At which pressure does the lattice parameter a of La2MgS4 (spinel) reach 11.552 Å, within 0.010 Å? Calculations with PET-OMat-S in UPET answer this. Runs are possible only at 0, 1.5, 3 and 4.5 GPa.

A first calculation at 0 GPa returns 11.658 Å. Next is 3 GPa, chosen because pressure usually shortens the lattice parameters and the value so far is too high. It gives 11.463 Å. From the last two results, a straight line suggests roughly 1.6 GPa. The nearest choice is 1.5 GPa, which gives 11.556 Å. The target of 11.552 Å is met within the tolerance, and the search is complete after three runs.